## Picking one of the crystals that contain cadmium by its effective electron mass

This search covers 13 crystals that contain cadmium. The aim is an effective electron mass of 0.236 mₑ, within 0.008 mₑ, calculated with LDA in VASP 6.6.1, one crystal after another.

For each candidate, the band gap is already known from earlier calculations. The table collects these values.

```
candidate	structure	band gap (eV)
ScInCdO4	R3m	1.315
Zn5CdTe2Se3S	Cm	0.803
Mg2ZnCd3O6	Cm	0.601
Mg5CdTe3S3	P3m1	0.717
Mg2CdHg2Se5	I-4m2	0.373
MgZnCd2Te4	I-4	1.188
ZnCd3Te3Se	R3m	0.571
Be2Cd2HgTe5	R3m	0.534
ZnCd5Te6	P3m1	0.641
Ga2Cd3GeO8	Cm	0.529
Mg4CdHgO6	P2/m	1.236
RbCdF3	cubic perovskite	2.934
AlInCdO4	R3m	1.109
```

For crystals that contain cadmium, earlier results link a larger band gap to a larger effective electron mass in most cases. That guides which candidate comes next. Mg4CdHgO6 goes first, with an effective electron mass of 0.266 mₑ. That is too high, so we move to a crystal with a smaller band gap: AlInCdO4, at 1.109 eV. It gives 0.238 mₑ. That matches 0.236 mₑ, and the search ends with this crystal after two runs.